Our goal: tune the pressure until the density of La2TiRuO6 (Fm-3m) comes to 7.174 g/cm³, to within 0.020 g/cm³. Each run is a PET-OMat-S calculation done in UPET 0.3.1. Keep in mind that runs are possible only at 0, 5, 10 and 15 GPa, and at no other setting.

We begin at 0 GPa, which gives 7.000 g/cm³. The value so far is too low. We know that pressure raises the density, so the next setting should be on the side this points to. That is 5 GPa, and it gives 7.175 g/cm³. This is close enough to 7.174 g/cm³, and we can stop after two runs. Between the runs, we can interpolate: exactly 7.174 g/cm³ would come at about 4.97 GPa.